Target: an extinction coefficient at 193 nm of 2.944, within 0.100, among 13 crystals that contain silicon. Each candidate is calculated with PBEsol in GPAW, one after the other.

For each candidate, the band gap is already known from earlier calculations:

| candidate | band gap (eV) |
|---|---|
| SiSn6O8 (F-43m) | 1.29 |
| MgSiO3 (R-3) | 6.04 |
| SiPb6O8 (F-43m) | 2.09 |
| ZnSiO3 (R3c) | 3.69 |
| Si5SnN8 (Pm) | 2.96 |
| FeRuSi4 (P4/mmm) | 0.00 |
| Si2PN3 (P2_1) | 1.82 |
| Ca3SiO (Pm-3m) | 0.00 |
| Nb3Si (Pm-3n) | 0.00 |
| CaAg2SiS4 (I222) | 0.36 |
| CuAgHgSiSe4 (I-4) | 0.00 |
| MgSiO3 (Cmcm) | 4.86 |
| RuSi2 (P4/mmm) | 0.00 |

Earlier results for crystals that contain silicon show that those with a larger band gap mostly have a lower extinction coefficient at 193 nm. The search uses this to choose the next candidate.

1. For MgSiO3 (Cmcm), the first candidate, the result is 0.154.
2. Since the value is below the target, a crystal with a smaller band gap is chosen next. This is FeRuSi4, at 0.00 eV, and it gives 2.908.

This crystal meets the target of 2.944, found after two runs.